The question was at which biaxial strain in the (0001) plane the minimum direct gap of GeC (wurtzite) would be 3.29 eV, with a tolerance of 0.03 eV. It was answered by runs with LDA in Quantum ESPRESSO. The runs were restricted to the following settings: -2.25, -1.5, -0.75 and 0 %.

The run at 0 % came first and gave 3.06 eV. The first run, at an extreme setting, had fallen short of the target. With only one direction open, -0.75 % came next. Its result was 3.28 eV. With 3.28 eV at -0.75 %, the target of 3.29 eV was met after two runs.